Goal: find the biaxial strain in the (001) plane at which the density of Co3NiSi8 (Cmmm) is 5.053 g/cm³, give or take 0.010 g/cm³. The calculations are done with MACE-MPA-0 in MACE 0.3.16. The available settings are -4.5, -3, -1.5 and 0 %, and no others can be run.

The first run, at 0 %, gives 4.882 g/cm³.
The value so far is too low. Since stretching a crystal usually lowers its density, the next setting to try is -3 %, and it gives 5.058 g/cm³.
This falls inside the tolerance, so the search is finished.